MgTiO3 (R-3): minimum optical phonon frequency against pressure

Which pressure brings the minimum optical phonon frequency of MgTiO3 (R-3) to 233.5 cm⁻¹, within 0.5 cm⁻¹? PBEsol calculations in VASP give the answer. The only available settings are 0, 2.5, 5 and 7.5 GPa.

Starting at 2.5 GPa gives 227.4 cm⁻¹. Too low. One run gives no direction, so the second is at 7.5 GPa, giving 233.5 cm⁻¹. The result is within tolerance, which ends the search after two runs.